**Tuning the volume per atom of WMo3Te8 (Pmm2) by biaxial strain in the (010) plane**

At which biaxial strain in the (010) plane does the volume per atom of WMo3Te8 (Pmm2) reach 26.5 Å³, within 0.1 Å³? Calculations with rev-vdW-DF2 in CP2K 2026.2 answer this. Values are available at -1.6, -0.8, 0, +0.8 and +1.6 %. Other settings have no entries.

Run 1 is at 0 %. The result is 26.2 Å³.

So far the result is too low. We know that stretching a crystal usually gives it more volume. This points to +0.8 %, which gives 26.5 Å³. This matches the target of 26.5 Å³ within the tolerance. The search stops after two runs.